### Crystals of four elements: a search on effective hole mass

Question: which of 11 crystals of four elements has an effective hole mass of 3.4 mₑ, within 0.1 mₑ? We calculate the effective hole mass one candidate at a time, using LDA in Quantum ESPRESSO.

Earlier calculations give the band gap of each candidate. The table below lists them.

| candidate | structure | band gap (eV) |
|---|---|---|
| Mg2SiGeAs4 | I-4 | 1.062 |
| Sr2HfTiO6 | P4/m | 2.475 |
| Y2Al3GaN6 | P3m1 | 0.522 |
| Li2NbBiO6 | R3 | 1.561 |
| Na4SiGeO6 | Cm | 3.459 |
| YAgS2O8 | Amm2 | 2.768 |
| TaPb2BiO6 | Fm-3m | 0.347 |
| GaIn2AsP2 | Imm2 | 0.484 |
| AlGaIn6N8 | P3m1 | 0.411 |
| SrCaBrN | P2/m | 1.808 |
| Cd6Te3SeS2 | Cm | 0.345 |

Among crystals of four elements, a larger band gap mostly goes with a larger effective hole mass. This comes from earlier results. It helps us pick the next candidate. We start with SrCaBrN. The result is 1.9 mₑ. Below target. The next choice is Na4SiGeO6, with a larger band gap of 3.459 eV. Its result is 3.4 mₑ. This is the crystal the search was after. It took two runs to find it.